**Tuning Ti3Ta2Nb2N7 (R3m) to a wanted lattice parameter a by varying the pressure**

To find the pressure that brings the lattice parameter a of Ti3Ta2Nb2N7 (R3m) to 3.0059 Å (within 0.0020 Å), I ran a series of rSCAN calculations with VASP. The settings available are 0, 3, 6 and 12 GPa. No other values can be run.

I started at 3 GPa, which gives 3.0331 Å. At this point the result is too high. The physics helps here: pressure usually shortens the lattice parameters. So 12 GPa is the sensible next step, and it returns 3.0069 Å. The result is within the tolerance around the target, which ends the search after two runs.